Finding the strain along [001] under uniaxial stress at which GeS (Pnma) reaches a target transverse strain

Our aim is to find the strain along [001] under uniaxial stress at which GeS (Pnma) has a transverse strain of -0.226 %, within 0.040 %. To this end we carry out a series of rVV10 calculations in the unnamed plane-wave code. In answering this, we are restricted to the settings at which a run can be made, namely -1.6, -0.8, +0.8 and +1.6 %.

At -1.6 %, the first calculation gives a value of 0.481 %. So far the result is too high. Physics tells us that a crystal that is stretched in one direction usually shrinks across it, and following that hint we move to +0.8 %, where the value comes out at -0.203 %. The result therefore lies close enough to the target of -0.226 %, and we stop after two runs.